The aim of this search is to find which of 11 crystals that contain yttrium has a shear modulus of 62 GPa, within 3 GPa. The shear modulus is calculated with LDA in GPAW for one candidate at a time.

Earlier calculations give the mean nearest-neighbour distance for each candidate, as shown in the following table.

| candidate | structure | mean nearest-neighbour distance (Å) |
|---|---|---|
| RbYS2 | R-3m | 2.84 |
| Y2InN3 | P-3m1 | 2.36 |
| LiYS2 | R-3m | 2.66 |
| YAg2Sn | Heusler | 2.96 |
| YScAlN3 | P3m1 | 2.19 |
| KYO2 | R-3m | 2.38 |
| YAlRh3 | cubic perovskite | 2.39 |
| Y4P3S | Pm-3m | 2.76 |
| Y3AgIr2 | P-3m1 | 2.93 |
| YZn | CsCl type | 3.01 |
| YSc3Pt4Sb4 | P-43m | 2.71 |

Earlier results suggest a useful rule for crystals that contain yttrium: where the mean nearest-neighbour distance is larger, the shear modulus is mostly lower. The search followed this rule in choosing candidates.

As a starting point, Y2InN3 is calculated, giving a shear modulus of 102 GPa.

The value exceeds the target, and the search therefore moves to a larger mean nearest-neighbour distance. For LiYS2, with a mean nearest-neighbour distance of 2.66 Å, the result is 35 GPa.

As this is below the target, the next candidate is YAlRh3, whose mean nearest-neighbour distance of 2.39 Å is smaller. Its calculation yields 40 GPa.

With the result too low, KYO2 is chosen next for its smaller mean nearest-neighbour distance of 2.38 Å. It gives 59 GPa.

With this result the search is complete: this crystal is the one that was looked for, and it took four runs to find it.